## Electron affinity of ZnTe (zinc blende) as a function of thickness of a film with (110) faces

This search seeks the thickness of a film with (110) faces at which the electron affinity of ZnTe (zinc blende) equals 3.711 eV within 0.030 eV, computed with PBE in GPAW 26.7.0. Calculations are available only at 4.4, 8.7, 13.1 and 17.5 Å.

At 13.1 Å, the result is 3.624 eV. Since the result is too low and a single run fixes no direction, 4.4 Å is tried next and gives 3.072 eV. The last step moved the wrong way. The next run, at 17.5 Å, gives 3.718 eV. This satisfies the tolerance, and the search is complete after three runs.